A search through crystals that contain copper for a given minimum optical phonon frequency

Calculations with AM05 in SIESTA 5.4.2, one candidate at a time, are used to find which of 11 crystals that contain copper has a minimum optical phonon frequency of 82 cm⁻¹, allowing 4 cm⁻¹. Each candidate's bulk modulus has been calculated before, and those values are collected below.

| candidate | structure | bulk modulus (GPa) |
|---|---|---|
| AlIn2Cu3O6 | C2/m | 139 |
| Rb3K3Cu2O2 | P-4m2 | 20 |
| ZnAl4Cu | I422 | 101 |
| InCu2Sb | P-6m2 | 87 |
| SrCu2S2 | I4/mmm | 78 |
| Cu2PbS2 | I4/mmm | 79 |
| GaCuBTe4 | I-4 | 40 |
| Cu3AgO2 | R-3m | 93 |
| CdCuS2 | P3m1 | 66 |
| Cu3Ag | Cu3Au type | 159 |
| GaCu6Sb | Pmm2 | 136 |

In earlier calculations on crystals that contain copper, a higher bulk modulus has mostly been accompanied by a higher minimum optical phonon frequency, which gives the search a sensible direction.

The search starts with CdCuS2, which gives 52 cm⁻¹. Being too low, the result points towards a higher bulk modulus, so ZnAl4Cu is tried next. Its bulk modulus is 101 GPa, and it yields 126 cm⁻¹. Drawing a straight line through the two latest results suggests a bulk modulus of roughly 80 GPa. The nearest remaining candidate is Cu2PbS2, at 79 GPa, which yields 28 cm⁻¹. Following a straight line through the last two points leads to a bulk modulus of about 91 GPa. The best match left is Cu3AgO2, with 93 GPa, and the calculation returns 84 cm⁻¹. The result sits close enough to the target to settle the matter, and the search ends with this crystal after four runs.